### Which of the crystals of space group I-4m2 has the wanted volume per atom

Among 10 crystals of space group I-4m2, we look for a volume per atom of 16.60 Å³, within 0.50 Å³. Calculations with LDA in GPAW test the candidates one after another.

Known beforehand is the mean atomic mass of each candidate:

| candidate | mean atomic mass (u) |
|---|---|
| GeSnO4 | 42.6 |
| AlGa2P3 | 43.2 |
| GaSi | 48.9 |
| TiSnO4 | 38.4 |
| Hf2SiSnO8 | 52.6 |
| Ga3SbAs2 | 80.1 |
| AlGa2As3 | 65.2 |
| SiGe | 50.4 |
| MgCd2Te2S | 89.4 |
| AlGa2N3 | 34.7 |

Among crystals of space group I-4m2, a higher mean atomic mass mostly goes with a larger volume per atom. Earlier results show this. We use it to pick the next candidate.

1. The first candidate is TiSnO4. Its volume per atom comes out at 12.29 Å³.
2. The value is below the target. Next is SiGe, with a higher mean atomic mass of 50.4 u. It gives 16.38 Å³.

The result matches 16.60 Å³ within the tolerance. The search among the crystals stops here.